Which of the 11 crystals of space group P31m has a band gap of 3.002 eV, to within 0.100 eV? The band gap is calculated for one candidate at a time with PBE in FLEUR MaX-R8.1. Before these calculations, all structures had been relaxed with PBEsol.

The table below gives the known mean atomic mass of every candidate.

| candidate | mean atomic mass (u) |
|---|---|
| Zr2Hf3TiC3N3 | 70.3 |
| Fe2Co3Ni3Pd | 63.4 |
| Al3Ga2BN6 | 26.3 |
| FeCo3Ni3Pd2 | 69.1 |
| Zn2CdO3 | 48.5 |
| Sc5AlN6 | 28.0 |
| MgZn2O3 | 33.8 |
| AlGa5N6 | 38.3 |
| Pt6Si2Ge | 144.4 |
| MgZn3Cd2O6 | 45.1 |
| ZrMoC | 66.4 |

Among crystals of space group P31m, a higher mean atomic mass has mostly gone with a smaller band gap in earlier results. The search uses this to decide which candidate to try.

The first candidate is Zn2CdO3, with a calculated band gap of 0.252 eV.

As the value falls short of the target, a crystal with a lower mean atomic mass is chosen next. This is Sc5AlN6, at 28.0 u, and the result is 0.652 eV.

The last result is short of the target, so the search moves to Al3Ga2BN6, which has a lower mean atomic mass (26.3 u). It returns 3.425 eV.

After three runs, the workflow stops without finding a suitable crystal. The rule that guided the search, taken together with the values obtained, places the required mean atomic mass between 26.3 u and 28.0 u. No untried candidate lies within that interval. The nearest value came from Al3Ga2BN6, with 3.425 eV.